For Zn2SeS (Pmn2_1), the biaxial strain in the (010) plane is varied until the minimum direct gap comes to 2.568 eV within 0.004 eV. Method: HSE06@PBE, program: GPAW 26.7.0. The crystal structures had been relaxed beforehand with r2SCAN. Calculations can be carried out at -0.8, 0, +0.8 and +1.6 % and at no other settings.

The search begins at +0.8 %, which gives 2.602 eV. Above target. To learn the direction, 0 % is tried next: 2.631 eV.

The linear estimate is about +1.74 %. Nearest setting: +1.6 %. Result: 2.566 eV. The result lies within the tolerance of the target, so the search was ended after three runs.